### Results of the bulk modulus search over crystals with the rock-salt structure

Here is the search for a bulk modulus of 158.9 GPa, within 7.0 GPa, among 11 crystals with the rock-salt structure. Each candidate was calculated in turn with PBE in VASP 6.6.1. The table below collects the volume per atom of the candidates from earlier calculations.

```
candidate  volume per atom (Å³)
SiGe                     17.941
WC                       10.531
YAs                      24.729
CeS                      22.918
PrP                      25.122
ZrN                      12.132
YN                       14.744
ZrC                      13.062
FeSe                     17.130
AsSe                     21.873
ScSe                     20.585
```

For crystals with the rock-salt structure, previous results suggest that the volume per atom and the bulk modulus mostly move in opposite directions. Candidates with a larger volume per atom should therefore have a lower bulk modulus, and I chose on that basis.

I started with ScSe, which gave 82.3 GPa. Too low, so I picked FeSe, whose volume per atom of 17.130 Å³ is smaller. Its result was 65.2 GPa. The result for FeSe moved away from the target, against the rule of thumb, so the volume per atom is clearly not all that counts. To bring the value up, I chose ZrN, with a smaller volume per atom of 12.132 Å³, and it gave 251.2 GPa. A linear estimate from the last two results gives a volume per atom of about 14.612 Å³. The nearest candidate still left was YN (14.744 Å³), which gave 159.2 GPa. Since this is within the tolerance, this crystal is the answer, found after four runs.